For 12 crystals of space group Pm-3m, the Debye temperature is not yet known. The crystal that reaches 255.93 K, within 20.00 K, is located by calculating the candidates successively with PBEsol in Quantum ESPRESSO 7.5.

The candidates, together with their known mean atomic mass, are as follows:

| candidate | mean atomic mass (u) |
|---|---|
| Ba4SeS3 | 91 |
| Y3TiN4 | 46 |
| Ca4SeS3 | 42 |
| Sr3SnO | 80 |
| Sc3InN4 | 38 |
| Sc3PbS4 | 59 |
| Sr4SeS3 | 66 |
| RbAg3Br4 | 91 |
| Sr3PbTe4 | 123 |
| Ba3PbF8 | 64 |
| Sc4SbP3 | 49 |
| Na3IO | 42 |

Among crystals of space group Pm-3m, a higher mean atomic mass has generally gone together with a lower Debye temperature in earlier results, and the search makes use of this.

For Sr4SeS3, the first candidate, the calculation yields 315.67 K.

This is too high, so a crystal with a higher mean atomic mass is taken next: Sr3SnO, whose mean atomic mass is 80 u. It gives 308.46 K.

The value lies above the target. The search therefore turns to Ba4SeS3, whose mean atomic mass of 91 u is higher, and obtains 242.39 K.

This crystal is the one sought, and the search concludes after three runs.